Which of the point defects in crystals that contain selenium has the required maximum gap near the Fermi level

Exercise: which of 10 point defects in crystals that contain selenium has a maximum gap near the Fermi level of 0.51 eV, within 0.01 eV? The maximum gap near the Fermi level is calculated one candidate at a time with rev-vdW-DF2 in Quantum ESPRESSO 7.5.

The distance to the site's neighbours of each candidate is known from earlier calculations and is listed below.

\begin{tabular}{lrrr}
\hline
candidate & crystal structure & defect & mean distance to neighbours (Å) \\
\hline
GeSb2Te2Se2 & R3m & Bi-doped, cell of 28 atoms & 3.01 \\
Ge4Se3S & Pm & 6.25\% Sb & 2.67 \\
PbSe & rock salt & 12.5\% I & 3.26 \\
GeBiSbSe4 & R3m & Pb-doped, cell of 28 atoms & 3.01 \\
Ge8TeSe5S2 & Pm & 10\% P & 2.45 \\
Bi2Sb2Te5Se & Cm & Br-doped, cell of 30 atoms & 3.13 \\
WMoSe3S & P3m1 & Br-doped, cell of 36 atoms & 2.65 \\
WMoSe2S2 & P3m1 & Ta-doped, cell of 24 atoms & 2.51 \\
W3MoSe8 & P-6m2 & Sb-doped, cell of 36 atoms & 2.75 \\
Ge8Se7S & Pm & 14.3\% Br & 2.94 \\
\hline
\end{tabular}

Earlier results for point defects in crystals that contain selenium show that those with a larger distance to the site's neighbours mostly have a smaller maximum gap near the Fermi level. This guides the choice of the next candidate. We begin with PbSe with 12.5% I and obtain 0.32 eV. This is too low, so a crystal with a smaller distance to the site's neighbours is tried next: Ge8Se7S with 14.3% Br, whose distance to the site's neighbours is 2.94 Å. It gives 0.36 eV. The result falls short of the target. We therefore choose Ge4Se3S with 6.25% Sb, whose distance to the site's neighbours is smaller (2.67 Å), and obtain 0.52 eV. This is the required crystal. The search took three runs.